The task is to find the thickness of a film with (11-20) faces at which ZnCdTeSe (R3m) has a band gap of 1.460 eV, within 0.030 eV, using LDA in the unnamed plane-wave code. Calculations are available only at the following settings: 6.3, 8.4, 10.5 and 12.7 Å.

At 12.7 Å, the first run yields 1.006 eV.

Since the first run sat at the edge of the available settings and fell short, the next run uses 10.5 Å from the remaining side. The result is 1.175 eV.

The direction was right and the distance too short. At 8.4 Å, the value is 1.441 eV.

This is within the tolerance, which ends the search after three runs.

The table lists each of these runs in sequence.

<table>
<tr><th>thickness (Å)</th><th>band gap (eV)</th></tr>
<tr><td>12.7</td><td>1.006</td></tr>
<tr><td>10.5</td><td>1.175</td></tr>
<tr><td>8.4</td><td>1.441</td></tr>
</table>